Searching crystals that contain sulfur for a chosen effective electron mass

The search is for one of 11 crystals that contain sulfur with an effective electron mass of 1.091 mₑ, give or take 0.020 mₑ. Each candidate is calculated in turn with LDA in GPAW. The crystal structures were relaxed beforehand with HSE06+D3, a different method from the one used for these values.

Earlier calculations already give the band gap of each candidate, as listed below.

```
candidate,band gap (eV)
Bi4TeSe3S2 (Cm),0.32
GeSeS (P2_1/c),1.60
H2C10SO2F4 (P-1),3.12
HfS3 (P2_1/m),0.87
Sb2S3 (Pnma),1.23
Ga8Se5S3 (P3m1),0.93
InS (R-3m),0.63
SiS2 (CdI2 type),1.33
Bi2TeSeS (C2/m),0.31
GeSeS (Pc),1.63
WS2 (R3m),1.06
```

For crystals that contain sulfur, earlier results show that band gap and effective electron mass tend to rise together: a larger band gap mostly means a larger effective electron mass. We use this to pick the next candidate.

We start with Bi4TeSe3S2, which comes out at 0.136 mₑ. The result is below the target, so we turn to a crystal with a larger band gap, namely H2C10SO2F4 (3.12 eV), which gives 1.083 mₑ. That matches the target of 1.091 mₑ, so this crystal is the one the search was after.